The ionisation energy of films with (110) faces that contain oxygen and the search for a target value

This section identifies which of 10 films with (110) faces that contain oxygen has an ionisation energy of 7.56 eV, within 0.10 eV. We calculated candidates one by one with LDA in SIESTA. Structural relaxation had been done with PBE before these calculations. We list below the band gap of each candidate. The values come from earlier calculations.

| candidate | crystal structure | film | band gap (eV) |
|---|---|---|---|
| In2Ge2O7(110) | C2/m | 5.3 Å | 1.3 |
| ZrHfO4(110) | I4_1/a | 5.4 Å | 2.8 |
| ScAsO4(110) | I4_1/amd | 4.8 Å | 3.0 |
| ZnBeO2(110) | I-42d | 7.6 Å | 2.7 |
| Mg7Zn2O9(110) | – | 14 Å, Zn at the surface | 1.2 |
| Sc2Si2O7(110) | C2/m | 10.2 Å | 3.9 |
| TaAlO4(110) | C2/m | 3.6 Å | 4.0 |
| HfSiO4(110) | I4_1/amd | 9.4 Å | 4.2 |
| MgO(110) | – | 14 Å, Mg at the surface | 2.1 |
| MgCO3(110) | Pnma | 9.4 Å | 3.6 |

Earlier results for films with (110) faces that contain oxygen show that those with a larger band gap mostly have a higher ionisation energy. We used this to guide the choice.

For MgO(110), the first candidate, the ionisation energy is 4.69 eV. The value is too low. The next candidate, HfSiO4(110), has a larger band gap of 4.2 eV and gives 8.13 eV. A linear estimate places the target near a band gap of 3.9 eV. The closest remaining candidate is Sc2Si2O7(110), with 3.9 eV, which gives 7.39 eV. The linear estimate for the band gap is 4.0 eV. Among those left, TaAlO4(110) is closest, at 4.0 eV. Its value is 7.60 eV. This crystal meets the target of 7.56 eV, and the search ends.